**Finding the biaxial strain in the (0001) plane at which SiO2 (P3_221) reaches a given band gap**

For SiO2 (P3_221), the band gap depends on the biaxial strain in the (0001) plane. Using HSE06@PBE in GPAW, we search for the biaxial strain in the (0001) plane that gives 7.62 eV, within 0.01 eV. Structural relaxation was carried out separately, with PBEsol, prior to these calculations. Consider only -1, 0, +1 and +2 %, since runs at any other setting are not possible here.

At 0 %, the calculation yields 7.67 eV. The result exceeds the target. With only one run the direction is unknown, so we calculate at +1 % as well and obtain 7.62 eV. The value is accepted. In total, two runs were made.